The question is which biaxial strain in the (0001) plane brings the Fermi velocity of Ni2TeS (R3m) to 5.57 ×10⁵ m/s, within 0.03 ×10⁵ m/s. Calculations with PBE+D3(BJ) in VASP answer it. The set of possible settings is limited to -3.6, -2.4, -1.2 and 0 %.

The first run, at 0 %, gives 5.09 ×10⁵ m/s.

The first setting lay at the edge of the range. The resulting value was too low. The search could only continue in one direction. It continued with -2.4 %. The value there is 5.47 ×10⁵ m/s.

The last step went the right way, but not far enough. The next run goes further, to -3.6 %. It gives 5.59 ×10⁵ m/s.

At -3.6 %, the result is 5.59 ×10⁵ m/s. This meets the target of 5.57 ×10⁵ m/s. The search took three runs.

Exactly 5.57 ×10⁵ m/s corresponds to about -3.40 %, by interpolation between runs.

Run log, in order of execution:

| strain (%) | mean Fermi velocity (×10⁵ m/s) |
|---|---|
| 0 | 5.09 |
| -2.4 | 5.47 |
| -3.6 | 5.59 |